The density of LiAlO2 (R-3m) depends on the biaxial strain in the (0001) plane. Runs with WC in SIESTA are used to find where it comes to 3.282 g/cm³, within 0.006 g/cm³. Runs can only be done at -1, -0.5, 0, +0.5 and +1 %. Nothing in between is available.

The first run, at 0 %, gives 3.340 g/cm³.

So far the result is too high. It is known that stretching a crystal usually lowers its density. This points to +0.5 % as the next setting, and it gives 3.310 g/cm³.

The linear estimate from the last two runs puts the target near +0.97 %. We run at +1 %, the closest setting, and obtain 3.281 g/cm³.

This lies within the tolerance, and the search ends.